For Ge4S3O (Pm), the strain along [010] under uniaxial stress that gives a minimum direct gap of 1.31 eV within 0.01 eV is determined with LDA, using Quantum ESPRESSO. All structures had previously been relaxed using rev-vdW-DF2. The available settings are limited to -2.4, -1.6, -0.8 and 0 %.

The search is started at -2.4 %, where 1.45 eV is obtained. The first run was made at one end of the available settings, and its value was too high. Only settings on one side remain, so -1.6 % was run next. It gave 1.41 eV.

A straight line through the last two runs reaches the target at about +0.40 %. The nearest available setting, 0 %, gives 1.31 eV. With this, 1.31 eV is reached within the tolerance, and no further setting is tried.